Goal: a Debye temperature of 207.77 K, within 6.00 K, among 10 crystals with the cubic Laves structure. Method PET-MAD-S 1.6, program UPET, one crystal per run.

From earlier calculations, mean nearest-neighbour distance is already available for each candidate:

```
candidate  mean nearest-neighbour distance (Å)
YPt2                                     2.856
TaNb2                                    2.847
Au2Pb                                    3.014
CaPd2                                    2.876
MgAg2                                    2.898
SrPt2                                    2.925
NaAu2                                    2.942
ZrAl2                                    2.796
Au2Bi                                    3.005
SrPd2                                    2.938
```

Previous results for crystals with the cubic Laves structure: larger mean nearest-neighbour distance, mostly lower Debye temperature. Used to order the candidates. Began with Au2Bi, which gives 131.94 K. This is too low, so the next candidate has a smaller mean nearest-neighbour distance: NaAu2, with 2.942 Å. It gives 190.73 K. Linear estimate puts the mean nearest-neighbour distance at about 2.924 Å, so SrPt2 (2.925 Å) is next. It gives 268.39 K. Linear estimate: mean nearest-neighbour distance about 2.938 Å. Closest remaining candidate SrPd2 (2.938 Å): 231.80 K. End of search, no crystal found. Bounds on mean nearest-neighbour distance implied by the results and the guiding rule: 2.938 Å to 2.942 Å. No untried candidate lies inside these bounds. Closest: NaAu2 (190.73 K).